Finding a crystal with a given maximum zone-centre phonon frequency without LO shift among crystals that contain silicon

Which of 8 crystals that contain silicon has a maximum zone-centre phonon frequency without LO shift of 445.94 cm⁻¹, within 20.00 cm⁻¹? To answer this, the maximum zone-centre phonon frequency without LO shift was calculated for one candidate at a time with PBEsol in the unnamed plane-wave code.

Earlier calculations provide the volume per atom of each candidate, as given in the table below.

```
candidate,volume per atom (Å³)
Si2Ge3Sn (P3m1),23.555
Si3SnO8 (C2/m),8.828
NbSi3C4 (P3m1),11.273
TiNb2Si2 (P4/mbm),15.276
HfZn2SiO6 (R3),9.938
Nb2PtSi2 (Immm),15.089
Pd3PtSi8 (Pm-3m),15.880
Ru4Si3Sn (R3),13.971
```

Earlier results for crystals that contain silicon show that those with a larger volume per atom mostly have a lower maximum zone-centre phonon frequency without LO shift. This trend guided the choice of candidates.

To begin, Si3SnO8 is taken, giving a maximum zone-centre phonon frequency without LO shift of 869.18 cm⁻¹. Too high. A crystal with a larger volume per atom is chosen, Pd3PtSi8 (15.880 Å³), and gives 378.66 cm⁻¹. From a straight line through the two most recent results, the target corresponds to a volume per atom of roughly 14.913 Å³. The nearest remaining candidate, Nb2PtSi2 (15.089 Å³), gives 515.69 cm⁻¹. As the value is above the target, TiNb2Si2 is chosen next for its larger volume per atom of 15.276 Å³, and it gives 486.85 cm⁻¹. Based on the results so far and the rule guiding the search, the sought crystal should have a volume per atom between 15.276 Å³ and 15.880 Å³. None of the untried candidates falls in this interval, so the search ended without a match after four runs. The closest result was that of TiNb2Si2, at 486.85 cm⁻¹.